Among 13 crystals that contain lead, we seek an effective hole mass of 0.9 mₑ, allowing a deviation of 0.1 mₑ. Calculations with GLLB-SC in GPAW proceed one candidate at a time. The crystal structures used here come from an earlier relaxation with r2SCAN. The following table gives, for every candidate, the minimum direct gap known from earlier calculations.

```
candidate         structure  minimum direct gap (eV)
SnPbI2F2               P4mm                      3.3
SnPbO3                 Amm2                      4.1
SnPbBr2F2              P4mm                      4.0
PbTiO3                 P4mm                      4.0
CsPbBr3    cubic perovskite                      3.0
ZrHfPb2O6               R3m                      5.3
PbTiO3     cubic perovskite                      3.1
SnPbCl2F2              P4mm                      5.1
HfPbO3                 Amm2                      5.0
PbTe               P6_3/mmc                      2.0
CaTiPb2O6              P4mm                      2.8
CsPbI3     cubic perovskite                      2.4
HgPb5S6               P-6m2                      1.7
```

Within crystals that contain lead, a crystal with a larger minimum direct gap mostly also has a larger effective hole mass, according to earlier results. The choice of the next candidate rests on this.

The first candidate is PbTiO3 (P4mm), and its effective hole mass comes out as 0.6 mₑ. The value lies below the target. We therefore choose HfPbO3, with a larger minimum direct gap of 5.0 eV, and obtain 0.7 mₑ. This result is too low, so we turn to a crystal with a larger minimum direct gap: ZrHfPb2O6, whose minimum direct gap is 5.3 eV. It gives 1.0 mₑ. The crystal therefore satisfies the condition, and the search stops here.